**Setting the minimum direct gap of RbK5S6 (Amm2) by adjusting the biaxial strain in the (100) plane**

For RbK5S6 (Amm2), I determine with r2SCAN+D4 calculations in the unnamed plane-wave code the biaxial strain in the (100) plane at which the minimum direct gap comes to 1.868 eV within 0.010 eV. For this question I was limited to -4.5, -3, -1.5 and 0 %.

My first run, at 0 %, gives 2.098 eV. I began at an extreme of the setting range and obtained a value above the target. That left settings on one side only, and I continued with -1.5 %, which yielded 2.025 eV. A straight line through the last two runs reaches the target at about -4.7 %. The nearest available setting is -4.5 %, which gives 1.863 eV. This matches the target of 1.868 eV within the tolerance, so I stopped the search after three runs.